I wanted to find the strain along [11-20] under uniaxial stress at which YHSe (P-6m2) has a maximum zone-centre phonon frequency without LO shift of 1154 cm⁻¹, give or take 4 cm⁻¹, and used PBEsol in GPAW 26.7.0 to get there. My runs are limited to -2.4, -1.2, 0, +1.2 and +2.4 %, with nothing in between.

I started at -2.4 % and got 1189 cm⁻¹.
With the first run placed at one end of the range of settings and its result too high, all remaining candidates lie on a single side. Among them, 0 % comes next, and it gives 1117 cm⁻¹.
The straight line through the last two results hits the target around -1.2 %. The closest setting is -1.2 %, and that gives 1154 cm⁻¹.
That is within the tolerance, so I stopped there.